Among 12 crystals that contain nitrogen, which one reaches an elastic constant C12 of 111.83 GPa, to within 5.00 GPa? Candidates are calculated one by one with vdW-DF-cx in SIESTA. The volume per atom of each candidate is known from earlier calculations and is listed below.

```
candidate,structure,volume per atom (Å³)
GaN,wurtzite,11.67
Si3N4,Fd-3m,8.45
InB3N4,P-43m,8.12
HfN,rock salt,11.54
Zn2BrN,P3m1,17.71
Sc2AlN3,I-4m2,13.06
Ga4SbN3,P-43m,15.54
Sc2AlInN4,P4/mmm,11.15
Sn3N4,Fd-3m,13.81
Ga4AsN3,P-43m,14.30
HfWN2,P-6m2,10.81
HfMoN2,P-6m2,10.73
```

For crystals that contain nitrogen, earlier results suggest that a larger volume per atom mostly goes with a lower elastic constant C12, and the choice of candidates follows this.

The calculation for HfMoN2, the first candidate, gives 201.34 GPa.

Above target. The next choice is Ga4AsN3, with a larger volume per atom of 14.30 Å³, giving 90.02 GPa.

The last two results, on a straight line, call for a volume per atom near 13.60 Å³. Sn3N4 comes closest with 13.81 Å³ and gives 113.95 GPa.

This is the crystal that was looked for, so the search ends here.